**Screening crystals of space group Imm2 for a chosen minimum direct gap**

The task: find, among 11 crystals of space group Imm2, a crystal whose minimum direct gap is 1.50 eV within 0.10 eV. We run MS2 in VASP 6.6.1, one candidate at a time. Structure relaxation was done first, with PBEsol, and the values here build on those structures. Listed below is the known mean atomic mass for each of the candidates.

| candidate | mean atomic mass (u) |
|---|---|
| MgZn2O3 | 33.84 |
| Si3Ge2 | 45.90 |
| Al3In2As5 | 68.52 |
| BaSrZr2O6 | 50.34 |
| AlGaInSb3 | 96.13 |
| Si3Ge | 39.22 |
| AlGaInAs3 | 72.72 |
| Si3Ge2Sn | 58.04 |
| AlGaInP3 | 50.74 |
| SiGeO4 | 27.45 |
| SnSiO4 | 35.13 |

Among crystals of space group Imm2, a higher mean atomic mass has mostly gone with a smaller minimum direct gap in earlier results. That guides which candidate we try. Starting with SiGeO4, we get 4.57 eV. Too high. We move to a higher mean atomic mass and take AlGaInAs3, with 72.72 u, which gives 0.93 eV. A straight line through the last two results puts the target at a mean atomic mass of about 65.63 u. The nearest remaining candidate is Al3In2As5, at 68.52 u, and it gives 1.43 eV. This is the crystal we were after, found after three runs.